# Searching crystals of space group I-42m for a target transverse speed of sound

The task is to find, among 10 crystals of space group I-42m, one with a transverse speed of sound of 1.91 km/s within 0.03 km/s. Candidates are calculated one after another using PBEsol in the unnamed plane-wave code. For each candidate the mean nearest-neighbour distance is known from earlier work, and the values are shown below.

| candidate | mean nearest-neighbour distance (Å) |
|---|---|
| GaCu2BS4 | 2.0665 |
| Mg2AlAgS4 | 2.3385 |
| Mg2GaAgS4 | 2.3516 |
| Na4Zn3HgAs4 | 2.7313 |
| Mg2AlCuSe4 | 2.4471 |
| Mg2AlCuTe4 | 2.6381 |
| Cu2PS4 | 2.1182 |
| Zn2AlAgSe4 | 2.4363 |
| Mg2InAgS4 | 2.4584 |
| Zn4TeSe2S | 2.3957 |

In earlier results for crystals of space group I-42m, crystals with a larger mean nearest-neighbour distance have usually had a lower transverse speed of sound. The search makes use of this trend.

Our first candidate, Cu2PS4, gives 2.12 km/s. The result is above the target, so we move to a crystal with a larger mean nearest-neighbour distance. We choose Mg2AlAgS4 (2.3385 Å), which gives 2.55 km/s. The result for Mg2AlAgS4 moved away from the target, against the rule of thumb, so the mean nearest-neighbour distance is not all that matters. The search continues. To bring the value down, we pick a crystal with a larger mean nearest-neighbour distance: Mg2AlCuTe4, at 2.6381 Å. This gives 1.90 km/s. As this falls within the tolerance, the search ends with this crystal, after three runs in total.